The question is which of 15 crystals that contain cadmium has a formation energy of -2.2794 eV/atom, within 0.0800 eV/atom. To answer it, the formation energy is calculated with SevenNet-0 in SevenNet, one candidate after the other. The known values of the mean atomic mass for all candidates are as follows.

| candidate | structure | mean atomic mass (u) |
|---|---|---|
| Sc2Zn2CdO6 | R3m | 39 |
| Mg3ZnCdO5 | Cm | 33 |
| Cd3HgTe4 | R3m | 131 |
| ZnCd4O5 | R-3m | 60 |
| ScAlCdAg | F-43m | 73 |
| Zn3CdTe2S2 | Cmm2 | 78 |
| Zn2CdS3 | Cmc2_1 | 57 |
| Mg2Zn2CdO5 | Imm2 | 37 |
| ZrHfCd2O6 | P4/mmm | 59 |
| Mg3CdO4 | P2/m | 31 |
| Mg2Cd3SeS4 | R3m | 59 |
| GaCd2AuO4 | Aem2 | 69 |
| CaLi4CdGe2 | R-3m | 41 |
| ZnCd3Te4 | P-43m | 114 |
| MgZn5Cd2Te8 | P3m1 | 100 |

The choice here is guided by earlier results for crystals that contain cadmium: a higher mean atomic mass mostly comes with a higher formation energy.

Calculating GaCd2AuO4 first gives a formation energy of -0.9714 eV/atom.

The result lies above the target. The next candidate therefore has a lower mean atomic mass: Mg3CdO4, at 31 u, which gives -2.2353 eV/atom.

That matches the target of -2.2794 eV/atom, so this is the crystal that was sought.